The question is which of 11 crystals of space group Fmmm that contain oxygen has a formation energy of -2.94 eV/atom, within 0.09 eV/atom. It is answered by calculating the formation energy of the candidates one by one, with PBEsol in VASP. For each candidate, the mean nearest-neighbour distance has been calculated before. The values are as follows.

```
candidate      mean nearest-neighbour distance (Å)
TaSbN2O                                      2.061
ZrSi4GeSn2O16                                1.857
Li2CuAuO2                                    1.914
ZrSiO4                                       1.728
TiSiO4                                       1.680
HfSiO4                                       1.721
Pd2SeO                                       2.195
SnSiO4                                       1.712
LaTaN2O                                      2.137
Cs2AgAuO2                                    2.323
Li2AgAuO2                                    1.986
```

Earlier results for crystals of space group Fmmm that contain oxygen show that those with a larger mean nearest-neighbour distance mostly have a higher formation energy. This is used to guide the choice of the next candidate. First, TaSbN2O is calculated, and a value of -0.88 eV/atom is found. The value is too high. The next candidate is therefore TiSiO4, whose mean nearest-neighbour distance of 1.680 Å is smaller, and -2.94 eV/atom is found for it. The target, -2.94 eV/atom, is met within the tolerance, so the search ends with this crystal after two runs.